The Fermi velocity of TaC (rock salt) is to be brought to 10.185 ×10⁵ m/s, within 0.020 ×10⁵ m/s, by choosing the pressure. r2SCAN calculations in the unnamed code are used. The possible settings are 0, 4, 8, 12 and 16 GPa. Values between them were not calculated.

The first run, at 0 GPa, gives 10.000 ×10⁵ m/s. A result that is too low at an extreme setting leaves settings on one side only. The search therefore continued with 4 GPa. This run gave 10.089 ×10⁵ m/s. By a linear estimate, the target lies at about 8.3 GPa. The run is made at 8 GPa, the nearest possible setting. It yields 10.174 ×10⁵ m/s. This is close enough to the target. The search took three runs in all.